For TiSi2 (Fddd), the question is which strain along [001] under uniaxial stress yields a uniaxial stress of -3.520 GPa, within 0.700 GPa. The answer is sought through PET-OMat-S calculations performed with UPET 0.3.1. The admissible settings are limited to -2, -1, +1 and +2 %.

The first run, at -2 %, gives -7.630 GPa. At this stage the result is too low. It is known that more stretching needs more tensile stress. The search therefore moves to +1 %, where the value is 3.241 GPa. The straight line through the previous two results meets the target at about -0.9 %. Taking the nearest available setting, -1 %, the value obtained is -3.665 GPa. The target is thereby reached within the tolerance, which ends the search after a total of three runs.